Question: which biaxial strain in the (0001) plane brings the volume per atom of La2LuYO6 (P3m1) to 14.818 Å³, within 0.020 Å³? We use PBE calculations in Quantum ESPRESSO to find out. Only the settings -3, -2, -1 and 0 % can be used for the runs.

Run 1 is at −3 %. We get 14.466 Å³.

With −2 % we get 14.591 Å³. We chose this setting because the last value was too low and stretching a crystal usually gives it more volume.

A straight line through the last two runs reaches the target at about −0.2 %. The nearest available setting is 0 %. It gives 14.827 Å³.

The result is within the tolerance. The search is done.